Setting the minimum direct gap of Zn2SiSnO6 (R3) by adjusting the biaxial strain in the (11-20) plane

At which biaxial strain in the (11-20) plane does Zn2SiSnO6 (R3) attain a minimum direct gap of 1.89 eV within 0.03 eV? I address this question with PBEsol in the unnamed plane-wave code. Only the settings 0, +1.2, +2.4 and +3.6 % could be computed, so the answer has to be chosen from among them.

The initial run at 0 % gives a value of 2.08 eV.
My first result, obtained at one limit of the settings, exceeded the target. With only one direction left to explore, I ran +2.4 % next and obtained 1.72 eV.
The last two runs, joined by a straight line, put the target at roughly +1.3 %. At +1.2 %, the nearest available setting, I find 1.91 eV.
The result agrees with 1.89 eV within the tolerance, which concluded the search. In total I made three runs.